Among 10 crystals of three elements, a crystal with a band gap of 0.7 eV, within 0.1 eV, is sought. Candidates are calculated one after the other with PBE+D3(BJ) in GPAW. The crystal structures had been relaxed with PBEsol before these calculations were made. Known values of the mean atomic mass are available for every candidate, as listed here.

| candidate | mean atomic mass (u) |
|---|---|
| LiTl2Bi (Heusler) | 156.2 |
| Zn3CdTe4 (Cm) | 102.4 |
| Cd2AsBr (P3m1) | 94.9 |
| LiZnP (half-Heusler) | 34.4 |
| LiAlS2 (Pmmm) | 24.5 |
| GeSn2Pb (Pmm2) | 129.3 |
| Ba2ZnSb2 (Ibam) | 116.7 |
| Ga2AsP (C2/m) | 61.3 |
| MgHgS2 (P4/mmm) | 72.3 |
| Mg2TeS (P4/mmm) | 52.1 |

In choosing candidates, use is made of earlier results for crystals of three elements, in which a smaller band gap was mostly found where the mean atomic mass was higher. A first calculation was made for GeSn2Pb, giving 0.0 eV. To bring the result up, a candidate with a lower mean atomic mass is needed. The next calculation is for MgHgS2, with a mean atomic mass of 72.3 u, and gives 0.0 eV. Since the result was too low, LiAlS2 was chosen next for its lower mean atomic mass of 24.5 u. A value of 0.7 eV was obtained. The target of 0.7 eV is met by this crystal, so the search is ended here.